### Which biaxial strain in the (001) plane gives BaSr2Sn3O6 (C2) the right density

The question here is at which biaxial strain in the (001) plane the density of BaSr2Sn3O6 (C2) reaches 6.073 g/cm³, within 0.020 g/cm³. We'll answer it with r2SCAN calculations in GPAW. We can only run it at -3.6, -2.4, -1.2 and 0 %, so those are the settings to pick from.

Starting at 0 %, we get 5.971 g/cm³. The value so far is too low, and we know that stretching a crystal usually lowers its density. That points us to -1.2 %, which gives 6.077 g/cm³. That lands inside the tolerance around the target of 6.073 g/cm³, so we stop. Between the runs, exactly 6.073 g/cm³ would fall at approximately -1.15 %, by interpolation.